### Crystals of space group P3m1 that contain nitrogen screened for a given effective hole mass

Among 13 crystals of space group P3m1 that contain nitrogen, we looked for a crystal with an effective hole mass of 0.44 mₑ, within 0.07 mₑ. Each candidate was calculated separately with PBEsol in VASP 6.6.1. We started from the band gap of the candidates, which earlier calculations had already provided, as given below.

\begin{tabular}{lr}
\hline
candidate & band gap (eV) \\
\hline
B3P2N & 0.7 \\
Sc2Ga3BiN6 & 0.6 \\
Y3AlIn2N6 & 1.0 \\
LuCuNCl & 1.5 \\
Sc2AsN & 1.0 \\
Sc3GaIn4N8 & 0.8 \\
ScAl5N6 & 2.9 \\
Y2AsN & 1.1 \\
La2AsN & 0.7 \\
YAl3N4 & 2.3 \\
LuAl3N4 & 2.8 \\
YSc2Ga3N6 & 0.7 \\
ScAlIn2N4 & 0.9 \\
\hline
\end{tabular}

For crystals of space group P3m1 that contain nitrogen, earlier results had shown that the band gap and the effective hole mass mostly rose together, with a larger band gap giving a larger effective hole mass. We relied on this when choosing. The first candidate was ScAlIn2N4, whose effective hole mass came out at 0.54 mₑ. That was too high, so a crystal with a smaller band gap came next: Sc3GaIn4N8, whose band gap was 0.8 eV. It gave 0.48 mₑ. Sc3GaIn4N8 met the target of 0.44 mₑ with 0.48 mₑ, after two runs.